Sought is a crystal among 10 films that contain indium whose surface energy is 2.64 J/m² (within 0.08 J/m²). Candidates are calculated one after the other with PBE, using VASP 6.6.1.

From earlier calculations, the following values of mean nearest-neighbour distance are available for the candidates:

```
candidate           crystal structure    film  mean nearest-neighbour distance (Å)
Sc4AlInN6(010)                   Pmmn   9.4 Å                               2.0389
AlInSbP(11-20)                   P3m1   6.4 Å                               2.5155
Al2InN3(10-10)                  P-3m1   5.2 Å                               1.9011
GaIn2P3(100)                    I-4m2   6.1 Å                               2.4788
InBBiAs(11-20)                    R3m   6.2 Å                               2.2829
Al3In2SbAs4(11-20)                R3m   6.4 Å                               2.5270
AlInCu(110)              half-Heusler   4.3 Å                               2.5963
NaIn(110)                   CsCl type  13.4 Å                               3.2666
LuInO3(100)                      C2/m   5.8 Å                               2.1483
In4Ni(110)                       Ccce   8.3 Å                               2.5467
```

Among films that contain indium, a larger mean nearest-neighbour distance has mostly been found together with a lower surface energy in earlier results. The choice of the next candidate was guided by this.

First, AlInCu(110) is tried, giving 0.80 J/m². Too low a value is found, so the search moves to a smaller mean nearest-neighbour distance. For Al2InN3(10-10), with 1.9011 Å, 2.62 J/m² is obtained. Al2InN3(10-10) meets the target with 2.62 J/m², after two runs.